The strain along [11-20] under uniaxial stress required for In2AuPtGe2 (R-3m) to have a transverse strain of −0.733 %, within a tolerance of 0.070 %, is found through a series of SevenNet-l3i5 calculations in SevenNet. Calculations are available only at the settings -1.6, -0.8, +0.8 and +1.6 %.

The first run, at −0.8 %, gives 0.352 %.

Physical reasoning fixes the next step. The present value is too high, and a crystal that is stretched in one direction usually shrinks across it, so the search continues with +0.8 %, giving −0.361 %.

By a linear estimate through the last two points, the target lies at about +1.63 %. The next run therefore uses +1.6 % and gives −0.710 %.

This satisfies the tolerance, which concludes the search.